At which biaxial strain in the (001) plane does the mean nearest-neighbour distance of BaSc2ZrS4 (C2/m) reach 2.625 Å, within 0.001 Å? We answer this with MACE-MPA-0 calculations in MACE 0.3.16. Calculations are available only at -0.75, 0, +0.75 and +1.5 %.

We begin at 0 % and obtain 2.622 Å.

Because stretching a crystal usually moves its atoms apart, a value that is too low points to +1.5 %. It gives 2.629 Å.

A straight line through the last two runs reaches the target at about +0.64 %. The nearest available setting, +0.75 %, gives 2.625 Å.

The result lies within tolerance, so the search stops after three runs.

The complete sequence of runs is given in the following table.

| strain (%) | mean nearest-neighbour distance (Å) |
|---|---|
| 0 | 2.622 |
| 1.5 | 2.629 |
| 0.75 | 2.625 |